The volume per atom of Sn3Se2S (P-3m1) should reach 24.307 Å³, within 0.080 Å³. The pressure needed for this is found by PBEsol calculations in VASP. Calculations are available only at 0, 1.5, 3 and 4.5 GPa.

We start at 0 GPa and obtain 25.435 Å³. The current value is too high, and pressure lowers the volume per atom. The search therefore moves to 3 GPa, which yields 24.254 Å³. This satisfies the target within tolerance, and the search ends. Exactly 24.307 Å³ corresponds, by interpolation, to about 2.87 GPa.